Which of 8 crystals of space group Cm has a band gap of 3.77 eV, within 0.06 eV? The band gap is calculated for one candidate at a time, with HSE06+D3(BJ)-ATM in the unnamed plane-wave code. All structures come from an earlier relaxation with r2SCAN.

The mean atomic mass is known for all candidates. It is listed below.

| candidate | mean atomic mass (u) |
|---|---|
| Zn5HgSe2S4 | 67.81 |
| Ag10SbPS8 | 74.40 |
| NbVO5 | 31.98 |
| MgZnO2 | 30.42 |
| AlGaIn2AsP3 | 61.77 |
| AlGaIn2Sb3As | 95.82 |
| Mg3Zn2HgSe2S4 | 57.54 |
| Mg5HgSe2S4 | 50.69 |

Among crystals of space group Cm, a higher mean atomic mass mostly goes with a smaller band gap. This follows from earlier results and guides the search.

Mg3Zn2HgSe2S4 is the first candidate. It gives 2.28 eV.

Too low. A crystal with a lower mean atomic mass is next. NbVO5 has 31.98 u and gives 3.25 eV.

This is under the target. Next is MgZnO2, with a lower mean atomic mass of 30.42 u. The result is 3.79 eV.

The value fits the target within the tolerance. The search ends after three runs.